### Reaching a target mean nearest-neighbour distance in Mg2Zn2Se3S (P3m1) by adjusting the biaxial strain in the (0001) plane

The target is a mean nearest-neighbour distance of 2.453 Å for Mg2Zn2Se3S (P3m1), with a tolerance of 0.001 Å. Runs with PBEsol in SIESTA 5.4.2 are made at different values of the biaxial strain in the (0001) plane until it is met. Runs can be carried out at -1, -0.5, 0, +0.5 and +1 %, and at no other setting.

The first setting tried is 0 %. It gives 2.457 Å. So far the value is too high. The relevant fact is that stretching a crystal usually moves its atoms apart. Accordingly, -0.5 % is tried next. Its result is 2.454 Å. This meets the target of 2.453 Å within the tolerance. Two runs were needed in total.